Calculations with CHGNet 0.3.0 in the chgnet package were used to establish the biaxial strain in the (111) plane at which BaSrTi2O6 (Fm-3m) attained a volume per atom of 12.38 Å³, with a tolerance of 0.02 Å³. The grid of settings comprised -3, -2, -1 and 0 % only.

The search began at 0 %, where the value was 12.70 Å³. The result was too high. It is known that stretching a crystal usually gives it more volume. The search therefore moved to -1 %, and this run gave 12.55 Å³. According to a linear estimate based on the last two runs, the target lay at about -2.1 %. The next run was therefore made at -2 %, giving 12.39 Å³. This was within the tolerance, and the search ended.